Task: find the biaxial strain in the (001) plane at which Li3PO4 (Pnma) has a minimum direct gap of 5.98 eV, within 0.01 eV. The runs use PBEsol in Quantum ESPRESSO. Runs are possible only at -3, -2, -1 and 0 %.

First run: 0 %. Result: 5.87 eV. The first value was too low, and it came from an end setting. Only one direction is open. The next run uses -2 % and gives 6.00 eV. The results at -2 % and 0 % bracket the target. The next run is at -1 %, which lies in between. It gives 5.94 eV. The results for -2 % and -1 % bracket 5.98 eV. Both miss the tolerance. We report -2 % as the closest, with 6.00 eV. A straight line through the two results gives about -1.7 % for the target.